At which pressure does the lattice parameter a of LaAl3C3 (P6_3/mmc) reach 3.495 Å, within 0.003 Å? We answer this with PET-OMat-S calculations in UPET. The calculations are limited to a fixed set of settings, namely 0, 3, 6 and 9 GPa.

The first run, at 6 GPa, gives 3.446 Å.

It is well established that pressure usually shortens the lattice parameters. With the current value too low, the sensible next choice is 0 GPa, and it yields 3.493 Å. This meets the tolerance, and the search ends here, having taken two runs in total.